Searching point defects in crystals that contain sulfur for a target change in volume per atom

The question here is which of 15 point defects in crystals that contain sulfur has a change in volume per atom of 0.487 %, to within 0.100 %. We calculate the change in volume per atom for one candidate at a time with PBE+D3(BJ) in VASP.

From previous calculations, the distance to the site's neighbours of each candidate is as follows.

| candidate | crystal structure | defect | mean distance to neighbours (Å) |
|---|---|---|---|
| VMoSeS3 | P3m1 | Sb-doped, cell of 24 atoms | 2.8115 |
| Hf3SeS5 | P3m1 | As-doped, cell of 36 atoms | 2.6471 |
| HfTiS4 | P-3m1 | 25% Sb | 2.5703 |
| InS | R3m | As-doped, cell of 28 atoms | 2.6007 |
| GaIn3Se3S | P3m1 | Sn-doped, −1.6% biaxial strain in the (0001) plane, cell of 32 atoms | 2.7331 |
| SnSeS | P3m1 | P-doped, cell of 27 atoms | 2.6326 |
| GaTlSeS | P3m1 | I-doped, cell of 32 atoms | 2.8104 |
| Hf2NbTe4S2 | P3m1 | Sb-doped, cell of 36 atoms | 2.8287 |
| NbS2 | CdI2 type | P-doped, +1% biaxial strain in the (0001) plane, cell of 27 atoms | 2.4770 |
| NbMoSe3S | P3m1 | P-doped, cell of 24 atoms | 2.4353 |
| TaNbSe3S | P3m1 | Te-doped, cell of 36 atoms | 2.7907 |
| NbWS4 | P-6m2 | 25% Cl | 2.5062 |
| HfSn2SeS5 | P3m1 | Sb-doped, cell of 36 atoms | 2.9693 |
| WMo3Se2S6 | P3m1 | 16.7% N | 1.9929 |
| GaIn3Se2S2 | P3m1 | 25% I | 3.0864 |

For point defects in crystals that contain sulfur, previous results suggest that the change in volume per atom is usually larger when the distance to the site's neighbours is larger. This steers the search.

1. Starting with Sb-doped HfSn2SeS5, the result is 0.620 %.
2. Too high, then, so we look for a smaller distance to the site's neighbours and pick Sb-doped Hf2NbTe4S2 (2.8287 Å). The result is 0.475 %.

This crystal is the one sought, which ends the search after two runs.